Target: a net spin moment per atom of 1.082 μB ± 0.005 μB for Mn6ZnAgN2 (P4/mmm), by adjusting the strain along [110] under uniaxial stress. Calculations: RPBE, SIESTA. Before these calculations, all structures had been relaxed with LDA. Settings available for runs: 0, +1, +2 and +3 %. Intermediate values are not covered.

We start at 0 % and obtain 1.066 μB. Since the first run already sat at the end of the range and fell short of the target, only settings on one side are left. Next is +2 %: 1.105 μB. A straight line through the two latest runs hits the target near +0.8 %, so the next run is at +1 %. It gives 1.081 μB. This meets the target of 1.082 μB within tolerance, and the search ends after three runs in total.

The following table gives every run from this page in the order it was made.

```
strain (%),net moment per atom (μB)
0,1.066
2,1.105
1,1.081
```